# On the share of Si replaced by Ge needed for a given mean nearest-neighbour distance in Si (diamond)

At which share of Si replaced by Ge does the mean nearest-neighbour distance of Si (diamond) reach 2.425 Å, within 0.007 Å? Calculations with PET-OMat-S in UPET answer this. Runs could be performed at 0, 12.5, 50, 87.5 and 100 % and at no other settings.

The first run, at 100 %, gives 2.498 Å. With the first run placed at the extreme end of the range and its result too high, the search could only move in one direction. 50 % was therefore tried next, giving 2.425 Å. Since this is within the tolerance of the target value, the search was complete after two runs.